This search looks for the strain along [001] under uniaxial stress that brings the minimum direct gap of ZnGeP2 (I-42d) to 2.14 eV, within 0.01 eV, using HSE06@PBE in GPAW 26.7.0. Geometries come from an earlier relaxation with PBEsol. We can run at 0, +0.5, +1 and +1.5 %, nothing in between.

Run one is at 0 % and gives 2.03 eV.

Since the first run was at the end of the range and already came out too low, the search can move in one direction only. +0.5 % gives 2.09 eV.

Drawing a straight line through the last two results puts the target near +0.92 %. Next run at +1 %, the nearest available, gives 2.14 eV.

The search ends with this run, as the result lies within the tolerance.